The goal is to find, among 14 silver-doped crystals, one with a maximum gap near the Fermi level of 1.126 eV to within 0.100 eV. We compute the maximum gap near the Fermi level candidate by candidate, using r2SCAN in the unnamed code.

From earlier calculations we already know the distance to the site's neighbours of each candidate:

| candidate | crystal structure | defect | mean distance to neighbours (Å) |
|---|---|---|---|
| ZnTe | wurtzite | Ag-doped, cell of 36 atoms | 2.74 |
| Mg2ZnCd3O6 | Cm | Ag-doped, cell of 24 atoms | 2.18 |
| MgZnO2 | Pmn2_1 | Ag-doped, cell of 32 atoms | 2.21 |
| Mg2Ge | antifluorite | Ag-doped, cell of 48 atoms | 2.81 |
| ZnSiO3 | R-3 | Ag-doped, cell of 40 atoms | 2.13 |
| MgZn5O6 | P3m1 | Ag-doped, cell of 36 atoms | 2.23 |
| In2S3 | R-3c | Ag-doped, cell of 40 atoms | 2.61 |
| YPtSb | half-Heusler | Ag-doped, cell of 48 atoms | 2.90 |
| SrCaZn4P4 | C2/m | Ag-doped, cell of 30 atoms | 2.54 |
| Ta2O5 | C2/c | Ag-doped, cell of 28 atoms | 2.01 |
| InCuTe2 | I-42d | Ag-doped, cell of 32 atoms | 2.76 |
| GaCuTe2 | I-42d | Ag-doped, cell of 40 atoms | 2.74 |
| LaAlO3 | R-3c | Ag-doped, cell of 40 atoms | 2.09 |
| KZnF3 | cubic perovskite | Ag-doped, cell of 40 atoms | 2.17 |

Here is what guides the choice: among silver-doped crystals, a larger distance to the site's neighbours mostly goes with a smaller maximum gap near the Fermi level, going by earlier results.

1. First up is Ag-doped GaCuTe2, at 0.704 eV.
2. Below the target. Next is Ag-doped In2S3, whose distance to the site's neighbours is smaller at 2.61 Å, giving 0.439 eV.
3. That didn't go as expected. With Ag-doped In2S3 we landed further from the target, so clearly the distance to the site's neighbours isn't all that matters. To bring the value up, we take Ag-doped SrCaZn4P4, which has a smaller distance to the site's neighbours (2.54 Å). This gives 1.033 eV.

Here we have it: this crystal is the one we wanted.